### The lattice parameter b of Cd5Se2S3 (Cm) as a function of share of Cd replaced by Zn: locating a target value

At which share of Cd replaced by Zn does Cd5Se2S3 (Cm) reach a lattice parameter b of 3.991 Å, within 0.020 Å? We determine this by PET-OMat-S calculations with UPET 0.3.1. Keep in mind that calculations are possible at 0, 40, 60, 80 and 100 % and at no other settings.

Run 1 is made at 0 %. Result: 4.272 Å. Because the opening run was made at an extreme setting and already gave a value that is too high, the search can only move in one direction. We continue with 60 %, which yields 4.060 Å. A straight line through the two latest points gives about 80 %. We run the nearest available setting, 80 %, and get 3.993 Å. That is close enough to the target, and no further run is needed.

The following table summarises the runs in the sequence in which they were performed.

```json
[
  {"share replaced (%)": 0, "b (Å)": 4.272},
  {"share replaced (%)": 60, "b (Å)": 4.060},
  {"share replaced (%)": 80, "b (Å)": 3.993}
]
```